Target: a change in volume per atom of 1.0 %, within 0.1 %. Candidates: 12 indium-doped crystals. Each is calculated in turn with r2SCAN+D3(BJ)-ATM in the unnamed plane-wave code. The distance to the site's neighbours of each candidate is known from earlier calculations. The values are listed below.

| candidate | crystal structure | defect | mean distance to neighbours (Å) |
|---|---|---|---|
| MgSiO3 | Cmcm | In-doped, cell of 60 atoms | 2.07 |
| MgSiP2 | I-42d | In-doped, cell of 40 atoms | 2.57 |
| SrCu2SiS4 | I-42m | In-doped, cell of 32 atoms | 2.41 |
| ZnAg2SiO4 | Pc | In-doped, cell of 32 atoms | 2.06 |
| PdPtSi2 | P2_1/m | In-doped, −3% biaxial strain in the (010) plane, cell of 32 atoms | 2.71 |
| SrHg | CsCl type | In-doped, cell of 32 atoms | 3.45 |
| MgWO4 | P2/c | In-doped, cell of 24 atoms | 2.16 |
| ZnGeO3 | R3c | In-doped, cell of 40 atoms | 2.07 |
| Si5GeC4 | I-4 | In-doped, cell of 40 atoms | 2.21 |
| SiGe5N8 | Pm | In-doped, cell of 28 atoms | 2.04 |
| La2MgGeO6 | R-3 | In-doped, cell of 40 atoms | 2.09 |
| TaSiC2 | P3m1 | In-doped, cell of 32 atoms | 2.17 |

Earlier results cover indium-doped crystals. Within this group, the change in volume per atom is mostly smaller when the distance to the site's neighbours is larger. This trend guides the next choice.

1. The first calculation is for In-doped SrCu2SiS4. The result is 2.0 %.
2. The value lies above the target. So the next candidate should have a larger distance to the site's neighbours. In-doped PdPtSi2 is chosen, at 2.71 Å. Its result is 1.3 %.
3. Too high. The next pick is In-doped SrHg, whose distance to the site's neighbours is larger, at 3.45 Å. It gives 0.6 %.

Outcome: no crystal found. Range expected for the distance to the site's neighbours: 2.71 Å to 3.45 Å. This range follows from the results so far and the search rule. No untried candidate lies within it. Closest result: 1.3 %, obtained for In-doped PdPtSi2. Runs made in total: three runs.